Finding the pressure that gives ScZnAlC2 (P-4m2) a target density

The aim is to find the pressure that brings the density of ScZnAlC2 (P-4m2) to 4.120 g/cm³, with a tolerance of 0.009 g/cm³. Runs were done with PET-OMat-S in UPET. The available settings are limited to 0, 1.5, 3, 4.5 and 6 GPa.

The initial run was done at 4.5 GPa and yields 4.093 g/cm³. The value so far is too low. Since pressure raises the density, the next run uses 6 GPa, which gives 4.140 g/cm³. The closest result is 4.140 g/cm³, obtained with 6 GPa, and it is still outside the tolerance. The target of 4.120 g/cm³ lies between the results for 4.5 GPa and 6 GPa, which are neighbouring settings, so no further setting can be tried. Linear interpolation gives about 5.4 GPa as the point where the target would be reached.